## Finding the share of Sr replaced by Pb that gives SrLiN (P4_2/mmc) a chosen volume per atom

We want the volume per atom of SrLiN (P4_2/mmc) to come to 17.586 Å³, give or take 0.050 Å³, by changing the share of Sr replaced by Pb. Each run is a calculation with PBE in the unnamed code. Only the following settings are available for runs: 0, 25, 50, 75 and 100 %.

At 0 %, the starting point, the result is 18.217 Å³.
The result at the extreme setting exceeds the target, which leaves settings on a single side. Of these, 50 % is the next to run, and it returns 17.823 Å³.
From a straight line through the last two points we estimate 80 %. The closest setting available is 75 %, giving 17.608 Å³.
That is within the tolerance, and the search is complete.

Here is the full list of runs from this exercise, kept in the order of calculation.

```
share replaced (%)	volume per atom (Å³)
0	18.217
50	17.823
75	17.608
```